## How the biaxial strain in the (001) plane was adjusted to set the mean nearest-neighbour distance of Cs2RbBiF6 (Fm-3m)

We searched for the biaxial strain in the (001) plane at which Cs2RbBiF6 (Fm-3m) had a mean nearest-neighbour distance of 2.527 Å, allowing a deviation of 0.001 Å. All runs used r2SCAN in VASP. We restricted ourselves to -0.8, 0, +0.8 and +1.6 %, because no calculations could be carried out at any other setting.

We began with a run at 0 %, which gave 2.539 Å.

At this point the value was too high. We knew that stretching a crystal usually moves its atoms apart, so we chose −0.8 % as the next setting, on the side that this pointed to. It gave 2.527 Å. That result fell within the tolerance of the target, and we ended the search after two runs.